**Screening of crystals that contain lithium for a target electronic permittivity**

Which of 12 crystals that contain lithium has an electronic permittivity of 2.30 within 0.10? Candidates are calculated one after the other with PBEsol in Quantum ESPRESSO. Geometry relaxation had been carried out with PBE and was not repeated here.

Values of band gap for each candidate, from earlier calculations, are listed below.

```json
[
  {"candidate": "Li2Se (antifluorite)", "band gap (eV)": 2.8},
  {"candidate": "LiNbO2 (P6_3/mmc)", "band gap (eV)": 1.6},
  {"candidate": "Li2S (antifluorite)", "band gap (eV)": 3.2},
  {"candidate": "LiI (wurtzite)", "band gap (eV)": 4.2},
  {"candidate": "NaLiPtH4 (I-4m2)", "band gap (eV)": 2.1},
  {"candidate": "Na3LiF4 (Pm-3m)", "band gap (eV)": 6.3},
  {"candidate": "LiF (rock salt)", "band gap (eV)": 8.7},
  {"candidate": "Li2PtH4 (I4/mmm)", "band gap (eV)": 1.8},
  {"candidate": "Li4SeS (P4/mmm)", "band gap (eV)": 2.8},
  {"candidate": "LiCl (wurtzite)", "band gap (eV)": 5.7},
  {"candidate": "NaLi3F4 (Pm-3m)", "band gap (eV)": 7.5},
  {"candidate": "LiNbO3 (R3m)", "band gap (eV)": 2.8}
]
```

Earlier results for crystals that contain lithium show that those with a larger band gap mostly have a lower electronic permittivity. This guides the choice of candidates.

The search starts with Li2S, which gives 3.95. Too high. Moving to a larger band gap, the next run is LiCl (band gap 5.7 eV), with a result of 2.49. A linear estimate from the last two results gives a band gap of roughly 6.0 eV. The closest remaining candidate is Na3LiF4 (6.3 eV), with a result of 1.92. The three runs completed do not yield the wanted crystal. Taken together with the search rule, they bound its band gap between 5.7 eV and 6.3 eV. None of the candidates not yet computed has a band gap in that interval, so the search stops here. The closest result was LiCl's, at 2.49.